Strain along [110] under uniaxial stress needed for a given volume per atom in Si5Ge2C3 (I-4m2)

Which strain along [110] under uniaxial stress gives Si5Ge2C3 (I-4m2) a volume per atom of 14.275 Å³, within 0.007 Å³? Runs with PET-OMat-S in UPET 0.3.1 settle it. The available settings are 0, +0.75, +1.5 and +2.25 %, and no others can be run.

At 0 % the result is 14.134 Å³. So far the result is too low. Because stretching a crystal usually gives it more volume, the search moves to +1.5 %, which gives 14.227 Å³.

By a straight line through the last two points, the target lies at about +2.27 %. +2.25 % is the nearest setting and gives 14.274 Å³. Close enough to the target. Search finished after three runs.